Searching crystals that contain bismuth for a given volume per atom

Here 9 crystals that contain bismuth are searched for a volume per atom of 23.1 Å³, within 0.7 Å³. vdW-DF-cx runs in SIESTA take them one after another. Each candidate comes with a known mean atomic mass, as follows:

| candidate | structure | mean atomic mass (u) |
|---|---|---|
| Bi2Se | P-3m1 | 165.6 |
| BiSbSe3 | R3m | 113.5 |
| Bi2S | P-3m1 | 150.0 |
| Li2BiSbO6 | R3 | 44.1 |
| ZnCdBi4 | F222 | 169.0 |
| TaBiO4 | Cmmm | 75.7 |
| BiBrO | P4/nmm | 101.6 |
| Rh2Bi | antifluorite | 138.3 |
| KPbBi | Imma | 151.8 |

Among crystals that contain bismuth, those with a higher mean atomic mass mostly have a larger volume per atom, according to earlier results. The choice follows that. A first run on ZnCdBi4 returns a volume per atom of 32.4 Å³. Too high. A crystal with a lower mean atomic mass comes next: BiSbSe3, at 113.5 u. It gives 26.7 Å³. The last two points suggest, on a straight line, a mean atomic mass of about 78.4 u. With 75.7 u, TaBiO4 is the closest remaining choice, giving 14.4 Å³. Joining the last two results by a straight line points to a mean atomic mass of roughly 102.4 u. BiBrO lies nearest with 101.6 u and yields 20.5 Å³. No match was found. Given the rule that guided the search and the values found so far, the mean atomic mass of the wanted crystal should fall between 101.6 u and 113.5 u. Every untried candidate lies outside that range. The nearest value came from BiBrO, at 20.5 Å³.